The task is to find the biaxial strain in the (0001) plane that brings the density of VN (NiAs type) to 6.27 g/cm³. A deviation of up to 0.01 g/cm³ is accepted. We use PET-OMat-S in UPET 0.3.1. The calculations can be done at -3, -2, -1 and 0 % only.

We start at -2 %. The result is 6.37 g/cm³. A value that is too high calls for a change of setting. Since stretching a crystal usually lowers its density, the change went toward 0 %. This gave 6.18 g/cm³. Drawing a straight line through the last two results gives about -0.9 %. The run at -1 %, the nearest setting, yields 6.27 g/cm³. The target of 6.27 g/cm³ is reached at -1 %, with 6.27 g/cm³.